Finding a crystal with a given effective electron mass among crystals of space group C2/m

Exercise: which of 12 crystals of space group C2/m has an effective electron mass of 0.532 mₑ, within 0.009 mₑ? The effective electron mass is calculated with LDA in SIESTA 5.4.2, one candidate at a time. The structures used here come from an earlier relaxation with PBEsol.

Each candidate's band gap is known from earlier calculations and is shown in the table.

```
candidate    band gap (eV)
Al4SiO8              4.454
CsNa3O2              1.306
Rb2CaHfSe4           0.843
Sc4InN5              0.629
YSc3In2N6            0.620
NaLiS2               1.245
Y2Al4GaInN8          0.719
Al2Ga2SiO8           3.316
Li2ScGaO4            3.750
Y2Si2O7              4.778
Li2AlGaO4            4.773
Al2Ga2GeO8           2.861
```

Among crystals of space group C2/m, a larger band gap mostly goes with a larger effective electron mass. This is known from earlier results, and it guides our choice.

First we calculate Rb2CaHfSe4. This gives 0.462 mₑ. We are too low. A crystal with a larger band gap should help. CsNa3O2 has 1.306 eV and gives 0.324 mₑ. For CsNa3O2 the value moved the wrong way. The rule of thumb fails here. The band gap alone does not decide the result. We continue. We are too low. A crystal with a larger band gap should help. Y2Si2O7 has 4.778 eV and gives 0.530 mₑ. This matches the target of 0.532 mₑ, so this crystal is the answer.